Which of 12 films with (10-10) faces has a surface energy of 2.70 J/m², within 0.10 J/m²? To answer this, the surface energy is computed with MACE-MPA-0, using MACE 0.3.16, for one candidate at a time.

Values of the mean nearest-neighbour distance for the candidates are known from earlier calculations and are collected below.

<table>
<tr><th>candidate</th><th>crystal structure</th><th>film</th><th>mean nearest-neighbour distance (Å)</th></tr>
<tr><td>WMoGe2(10-10)</td><td>P-3m1</td><td>8.2 Å</td><td>2.55</td></tr>
<tr><td>InSn(10-10)</td><td>NiAs type</td><td>15.9 Å</td><td>3.05</td></tr>
<tr><td>KMgSb(10-10)</td><td>P6_3mc</td><td>4.2 Å</td><td>2.89</td></tr>
<tr><td>Cu(10-10)</td><td>P6_3/mmc</td><td>4.5 Å</td><td>2.52</td></tr>
<tr><td>CoNi2Si6(10-10)</td><td>P-3m1</td><td>6.5 Å</td><td>2.30</td></tr>
<tr><td>ZrHf2CN2(10-10)</td><td>P-3m1</td><td>5.6 Å</td><td>2.09</td></tr>
<tr><td>WP(10-10)</td><td>wurtzite</td><td>7.8 Å</td><td>2.37</td></tr>
<tr><td>TiCoSi(10-10)</td><td>P-62m</td><td>10.3 Å</td><td>2.41</td></tr>
<tr><td>CoNiTe4(10-10)</td><td>P-3m1</td><td>6.6 Å</td><td>2.51</td></tr>
<tr><td>HgTe(10-10)</td><td>wurtzite</td><td>12.0 Å</td><td>2.83</td></tr>
<tr><td>InTe(10-10)</td><td>NiAs type</td><td>15.0 Å</td><td>3.10</td></tr>
<tr><td>GdMgGa(10-10)</td><td>P-62m</td><td>6.3 Å</td><td>2.86</td></tr>
</table>

Earlier results for films with (10-10) faces show that those with a larger mean nearest-neighbour distance mostly have a lower surface energy. This guides the choice of candidates.

1. For the first candidate, HgTe(10-10), the calculated surface energy is 0.08 J/m².
2. The value falls short of the target. The next choice is ZrHf2CN2(10-10), which has a smaller mean nearest-neighbour distance of 2.09 Å, and the calculation gives 2.70 J/m².

The search is complete: ZrHf2CN2(10-10) gives 2.70 J/m², close enough to 2.70 J/m², after two runs.